The question here is at which biaxial strain in the (010) plane the mean nearest-neighbour distance of MnAlIn (Fmmm) comes within 0.001 Å of 2.559 Å. I answered it with PBEsol calculations in VASP. My runs can be set up at -2.4, -1.6, -0.8 and 0 % and nowhere else.

My first run was at -1.6 %, and the result is 2.561 Å.

The current value is too high. From physics, stretching a crystal usually moves its atoms apart. The next setting is therefore -2.4 %, and there the value is 2.558 Å.

The result meets the target of 2.559 Å within the tolerance, so the search ends after two runs.

From an interpolation between the runs, I estimate that exactly 2.559 Å is reached near -2.133 %.